Among 12 crystals of space group I-4m2 that contain germanium, we looked for a crystal whose Debye temperature came to 502.62 K, to within 10.00 K, running PBEsol in VASP for one candidate at a time. Earlier calculations had already given us the mean nearest-neighbour distance of all the candidates. They are listed here.

```
candidate   mean nearest-neighbour distance (Å)
LaNbSiGeO8                                 1.79
ScNbSiGeO8                                 1.75
Si2Ge                                      2.38
YTaSiGeO8                                  1.77
Si5Ge                                      2.36
Si3Ge5Sn2                                  2.46
Si4GeSn                                    2.41
HfSiGeSnO8                                 1.76
ScTaGe2O8                                  1.80
ScTaSiGeO8                                 1.75
LaTaSiGeO8                                 1.79
Ti2SiGeO8                                  1.73
```

The choice was guided by earlier results for crystals of space group I-4m2 that contain germanium, where those with a larger mean nearest-neighbour distance mostly had a lower Debye temperature.

First up was ScTaGe2O8. Its Debye temperature was 565.74 K. Since the result was above the target, we moved to a larger mean nearest-neighbour distance and took Si2Ge (2.38 Å), which gave 496.89 K. That matched 502.62 K, which made this the crystal we had been after.